Which biaxial strain in the (001) plane gives Zr3NbO8 (P-4m2) a density of 6.287 g/cm³, within 0.010 g/cm³, is determined here by calculations with PBEsol in VASP 6.6.1. Runs could be performed at -3, -2, -1 and 0 % and at no other settings.

The search begins at -1 %, which gives 6.381 g/cm³. Here the value was too high, and stretching a crystal usually lowers its density. The next setting chosen on that basis was 0 %, giving 6.286 g/cm³. Since this is within the tolerance of the target value, the search was complete after two runs.